### Target minimum direct gap among crystals that contain arsenic

This search looked among 10 crystals that contain arsenic for one with a minimum direct gap of 1.6 eV, within 0.1 eV, calculating one candidate after another with r2SCAN+D3(BJ) in VASP. Relaxation of the structures had been done with PBE, ahead of the calculations listed here.

Each candidate's mean atomic mass, known beforehand, is given in the table below.

```
candidate   structure  mean atomic mass (u)
Ga3As2P          P3m1                  65.0
Al2AsP           P3m1                  40.0
Al3GaSb3As        R3m                  73.9
AlGa3InAs5       Imm2                  72.6
AlBSbAs           R3m                  58.6
In3AsP2          C222                  80.2
Ga3SbAsP           Cm                  72.8
AlIn2AsP2        P3m1                  65.6
Na3AsP2H18      P-3m1                   9.3
Li3As          P6/mmm                  23.9
```

The choice was guided by earlier results for crystals that contain arsenic, in which a higher mean atomic mass mostly went with a smaller minimum direct gap. The calculation for AlBSbAs, taken first, gave 1.3 eV. The value was below the target. A lower mean atomic mass was needed, and Li3As, at 23.9 u, gave 1.6 eV. This crystal met the target within the tolerance, so the search ended here.